A search over biaxial strain in the (0001) plane for a target volume per atom in KBrO3 (R3m)

At which biaxial strain in the (0001) plane does KBrO3 (R3m) reach a volume per atom of 17.11 Å³, within 0.02 Å³? We determine this by r2SCAN calculations with GPAW 26.7.0. Each run must use one of the settings 0, +1.2, +2.4 and +3.6 %. Other settings are not available.

At 0 %, the first calculation gives 16.94 Å³.

Known from physics: stretching a crystal usually gives it more volume. With the current value too low, the search moves to +1.2 % and obtains 17.11 Å³. Since this value is within the tolerance, we stop here, after two runs.